## Reaching a target density in GeSn2N4 (P2_1/m) by adjusting the biaxial strain in the (001) plane

We seek the biaxial strain in the (001) plane at which GeSn2N4 (P2_1/m) has a density of 5.495 g/cm³, to within 0.008 g/cm³. The answer comes from PET-OMat-S calculations run in UPET. No settings other than 0, +1, +2 and +3 % can be run.

A first run at +3 % gives 5.397 g/cm³. Because stretching a crystal usually lowers its density, the search can respond to a value that is too low in a definite way. It continues with +2 %. That run gives 5.447 g/cm³. Drawing a straight line through the two latest points places the target near +1.0 %. The run is made at +1 %, the nearest available setting, and gives 5.500 g/cm³. This meets the target of 5.495 g/cm³ within the tolerance. Three runs were needed in total.